## Searching over share of Se replaced by Te for a target lattice parameter b in SnPbSeS (R3m)

Here we search for one setting. What share of Se replaced by Te brings the lattice parameter b of SnPbSeS (R3m) to 4.23 Å? We accept any result within 0.01 Å. The runs use VASP with PBEsol. The answer must come from the settings we can actually run. Those are 0, 33.3, 66.7 and 100 %, and only those.

The first run is at 66.7 %. It gives 4.28 Å.

The result lies above the target. One run gives no direction, so we test 0 %. That gives 4.19 Å.

Fit a straight line to the last two points. The target falls at roughly 30 %. So we run at 33.3 %, the nearest setting. We get 4.23 Å.

This is within the tolerance, and the search ends. In total we made three runs.